In this part we want to find which of 11 crystals with the wurtzite structure has a band gap of 1.23 eV, within 0.10 eV. The band gap is calculated for one candidate at a time with rSCAN in GPAW. Before these calculations, the crystal structures had been relaxed with PBEsol.

To guide the search, the table shows the known mean atomic mass of each candidate.

\begin{tabular}{lr}
\hline
candidate & mean atomic mass (u) \\
\hline
HgSe & 140 \\
AlN & 20 \\
BeTe & 68 \\
BeS & 21 \\
MgTe & 76 \\
BeSe & 44 \\
CdTe & 120 \\
ZnTe & 96 \\
GaP & 50 \\
BeO & 13 \\
SiC & 20 \\
\hline
\end{tabular}

Previous results for crystals with the wurtzite structure suggest that the mean atomic mass and the band gap tend to move in opposite directions: a higher mean atomic mass mostly means a smaller band gap. We let this guide our choice. For BeSe, our first candidate, we get a band gap of 3.64 eV. The result is too high. ZnTe, with a mean atomic mass of 96 u, is a candidate with a higher mean atomic mass, and it gives 1.92 eV. Drawing a straight line through the two latest results, we expect the target near a mean atomic mass of 117 u. The closest remaining candidate is CdTe at 120 u, which gives 1.26 eV. So this is the crystal we were looking for.